Candidate search for a given work function among films with (010) faces

The question is which of 16 films with (010) faces reaches a work function of 5.46 eV within 0.07 eV. Calculations with PBE in GPAW address one candidate at a time. Earlier calculations give the following values of mean nearest-neighbour distance for the candidates.

```
candidate,crystal structure,film,mean nearest-neighbour distance (Å)
HfSnO4(010),Cmmm,3.4 Å,2.055
NiSi(010),Pmmn,9.9 Å,2.328
Co2CuPdSi4(010),–,"12 Å, Pd at the surface",2.314
Cu2AgSn(010),P2_1/m,8.9 Å,2.675
WMo(010),Cmmm,6.8 Å,2.688
TiAlAs(010),Fdd2,11.1 Å,2.627
ZrTiSi2(010),Pmc2_1,15.5 Å,2.535
NbVAs4(010),Cm,5.0 Å,2.519
MoSiGe(010),Cmmm,8.1 Å,2.562
MoGe2(010),Pnma,7.0 Å,2.575
CuSe2(010),Pnnm,18.7 Å,2.434
W2MoSi3Ge3(010),Cm,7.0 Å,2.563
TaNbBi2(010),Imm2,7.8 Å,2.832
TiVO4(010),Cmmm,13.2 Å,1.879
Ca2GeSn(010),Amm2,7.1 Å,2.906
ZnGa8Pt(010),C222,5.8 Å,2.602
```

Guide for the choice: in earlier results on films with (010) faces, those with a larger mean nearest-neighbour distance mostly had a smaller work function. The search begins with ZrTiSi2(010), which gives 3.73 eV. Below target. TiVO4(010), whose mean nearest-neighbour distance is smaller at 1.879 Å, gives 5.46 eV. This crystal is the one sought. Search complete.